Target for this series: a minimum optical phonon frequency of 159 cm⁻¹ for Al4C3 (R-3m), within 1 cm⁻¹, by adjusting the shear strain between [0001] and [11-20]. Calculations are done with PBEsol in the unnamed plane-wave code. The accessible settings are limited to 0, +1.8, +3.6 and +5.4 %, and the answer is therefore confined to these values.

At 0 %, the result was 168 cm⁻¹. Because the first run was made at the extreme setting and its result was too high, the search can proceed in one direction only. The run at +3.6 % followed and gave 163 cm⁻¹.

A straight line through the last two runs reaches the target at about +6.5 %. The nearest available setting, +5.4 %, gave 159 cm⁻¹. This result falls within the accepted tolerance around the target of 159 cm⁻¹. No further setting was tested.